A screen of films that contain germanium by work function

To find a crystal with a work function of 4.404 eV within 0.030 eV among 12 films that contain germanium, candidates are calculated one after another with PBEsol in GPAW. Values of the mean nearest-neighbour distance, known from earlier calculations, are given for each candidate in the table below.

```
candidate,crystal structure,film,mean nearest-neighbour distance (Å)
ZrGe2(010),Cmcm,7.4 Å,2.711
MnCoGe(11-20),P6_3/mmc,6.0 Å,2.410
LaMn2Ge2(101),I4/mmm,11.3 Å,2.523
CoGe(100),C2/m,17.0 Å,2.355
TaWSi2Ge2(010),Amm2,7.0 Å,2.581
Ge3C(11-20),P-6m2,5.4 Å,2.086
WSiGe(100),P4/nmm,8.1 Å,2.573
NbWSi2Ge2(010),Cm,6.6 Å,2.564
GePb(11-20),P3m1,7.8 Å,2.781
Si2GeSnC2(11-20),P3m1,7.0 Å,1.976
Ru2SiGe(100),P2_1,4.8 Å,2.420
Ti2SiGe(100),Pmn2_1,3.7 Å,2.526
```

For films that contain germanium, earlier results link a larger mean nearest-neighbour distance with a smaller work function in most cases, which indicates where to look next.

For LaMn2Ge2(101), the first candidate, the result is 4.537 eV.

This is too high, so a crystal with a larger mean nearest-neighbour distance is next: ZrGe2(010), with 2.711 Å. It gives 4.123 eV.

A linear estimate from the last two results places the target near a mean nearest-neighbour distance of 2.583 Å. The closest remaining candidate is TaWSi2Ge2(010) (2.581 Å), which yields 4.400 eV.

This is the crystal that matches 4.404 eV, found after three runs.